## Finding the biaxial strain in the (001) plane that gives ZnHg3Te4 (P-4m2) the desired volume per atom

Calculations with LDA in VASP 6.6.1 were used to determine at which biaxial strain in the (001) plane the volume per atom of ZnHg3Te4 (P-4m2) comes to 32.117 Å³, within 0.030 Å³. Runs are available at -1.2, 0, +1.2 and +2.4 % and at no other settings, which means the setting in question can only be one of these.

The initial run is made at 0 % and gives 31.901 Å³. It is known that stretching a crystal usually gives it more volume. With the current value too low, this pointed the search toward +1.2 %, and the run there gave 32.134 Å³.

This lies within the tolerance, so the search ends here after two runs. An interpolation between the runs places the exact value of 32.117 Å³ at roughly +1.11 %.